The task is to find which of 14 crystals of two elements has an effective electron mass of 0.48 mₑ, within 0.03 mₑ. The effective electron mass is calculated for one candidate at a time with PBEsol in the unnamed code.

Earlier calculations give the following values of band gap for the candidates.

```
candidate             band gap (eV)
Sn3N4 (I-43d)                  0.30
WSe3 (P4/ncc)                  0.41
BN (zinc blende)               4.30
Ta2O5 (Pmm2)                   2.03
SiO2 (P3_221)                  5.72
GaN (wurtzite)                 1.88
Li2Te (antifluorite)           2.35
GeC (R3m)                      1.90
ThO2 (fluorite)                4.40
AcCl3 (P6_3/m)                 4.94
SnC7 (P-43m)                   1.32
Pb3O4 (P4_2/mbc)               1.17
GeO2 (P4_2/mnm)                1.57
In2S3 (Cc)                     1.53
```

For crystals of two elements, earlier results indicate that the effective electron mass is mostly larger where the band gap is larger. This trend is used to select the next candidate.

The first candidate is WSe3, with a calculated effective electron mass of 0.32 mₑ. Since the value falls short of the target, the search moves to a larger band gap and takes Pb3O4 (1.17 eV). Its result is 0.36 mₑ. With the value too low, the next choice is GaN, whose band gap of 1.88 eV is larger. The calculation gives 0.17 mₑ. Contrary to expectation from the band gap, the result for GaN is further from the target. The search proceeds with the remaining candidates. With the value too low, the next choice is BN, whose band gap of 4.30 eV is larger. The calculation gives 0.38 mₑ. A linear estimate from the last two results puts the target near a band gap of 5.45 eV. The nearest remaining candidate is SiO2 (5.72 eV), which yields 0.50 mₑ. This lies within the tolerance, which identifies this crystal as the one sought.